Selection of a crystal by effective hole mass from crystals of three elements

An effective hole mass of 1.33 mₑ, to within 0.06 mₑ, is the aim of a search among 12 crystals of three elements. Candidates are calculated one at a time with PBEsol in SIESTA 5.4.2. Relaxation of the structures had been carried out beforehand with PBE. The band gap of each candidate is known from earlier calculations and is listed below.

| candidate | structure | band gap (eV) |
|---|---|---|
| B3P2N | P3m1 | 0.440 |
| Sc3InO6 | Cm | 3.249 |
| Al3AsP2 | Pmm2 | 1.164 |
| Si5SnC6 | P3m1 | 0.760 |
| Al5GaN6 | R3 | 3.665 |
| ScGa5N6 | P3m1 | 1.879 |
| ZrTiO4 | Cmmm | 1.994 |
| Sc5InN6 | R32 | 1.075 |
| ScInN2 | Amm2 | 0.813 |
| Lu4S5O | Cm | 1.677 |
| Zr2GeO6 | P-3m1 | 1.941 |
| Si7GeC8 | P3m1 | 1.837 |

The choice is guided by earlier results for crystals of three elements, in which those with a larger band gap mostly have a larger effective hole mass.

For Sc3InO6, taken first, the effective hole mass is found to be 2.60 mₑ.

The value lies above the target. The next candidate, Lu4S5O, has a smaller band gap (1.677 eV) and yields 0.46 mₑ.

A band gap of about 2.316 eV is estimated for the target by a straight line through the last two points. ZrTiO4, with 1.994 eV, comes nearest and yields 1.99 mₑ.

From a linear estimate through the last two results, the target corresponds to a band gap of about 1.857 eV. The closest remaining candidate is Si7GeC8, with 1.837 eV, which yields 0.62 mₑ.

This is too low, so a crystal with a larger band gap is taken next: Zr2GeO6, with 1.941 eV. It gives 0.98 mₑ.

The search ends without a match. The band gap of the wanted crystal is placed between 1.941 eV and 1.994 eV by the results so far and by the rule that guided the search. None of the candidates not yet tried lies in that range. Closest was Zr2GeO6, at 0.98 mₑ.